Using LDA in SIESTA, we calculate the ionisation energy of 14 films with (11-20) faces that contain tellurium one at a time until one comes to 5.371 eV, within 0.040 eV. We take the structures as relaxed with PBEsol, a separate method from the one behind the tabulated values. From earlier calculations, the candidates have these values of band gap:

```
candidate,crystal structure,film,band gap (eV)
GeSnTeSe(11-20),R3m,4.2 Å,0.83
AuGe2SbTe5(11-20),P3m1,4.2 Å,0.38
Zn4TeSe2S(11-20),P3m1,8.0 Å,2.16
Mg2TeS(11-20),P3m1,10.7 Å,2.41
Pb2TeS(11-20),R-3m,8.7 Å,1.01
PtTeS(11-20),P3m1,3.8 Å,0.72
Zn4CdTe5(11-20),R3m,8.7 Å,1.87
Pb5Te2S3(11-20),R-3m,4.3 Å,1.38
Hg3Te2Se(11-20),P3m1,4.5 Å,1.64
Cd2TeSe(11-20),P3m1,8.9 Å,1.60
Al2TeC(11-20),R3m,10.8 Å,0.52
YCuTe2(11-20),P3m1,6.4 Å,0.60
AlInTeC(11-20),R3m,5.8 Å,0.30
PdPtTe2(11-20),R3m,4.0 Å,0.28
```

In earlier results for films with (11-20) faces that contain tellurium, candidates with a larger band gap have mostly had a higher ionisation energy, which points the search in a useful direction.

1. We calculate Pb2TeS(11-20) first and obtain 4.840 eV.
2. That is too low, so next we take a crystal with a larger band gap: Zn4CdTe5(11-20), whose band gap is 1.87 eV. It gives 5.375 eV.

The search is therefore over: this crystal meets the requirement.